FeCo4Ni (P3m1): reaching a target maximum atomic spin moment by varying the biaxial strain in the (0001) plane

The maximum atomic spin moment of FeCo4Ni (P3m1) depends on the biaxial strain in the (0001) plane. We look for the biaxial strain in the (0001) plane that gives 2.34 μB, within 0.01 μB. For this we run PBEsol calculations in FLEUR MaX-R8.1. The calculations can be done only at -0.5, 0, +0.5 and +1 %.

The first run is at 0 %. It gives 2.30 μB.

The result is below the target. We do not yet know the direction. A second run at +0.5 % gives 2.34 μB. The value lies within the tolerance. We stop after two runs.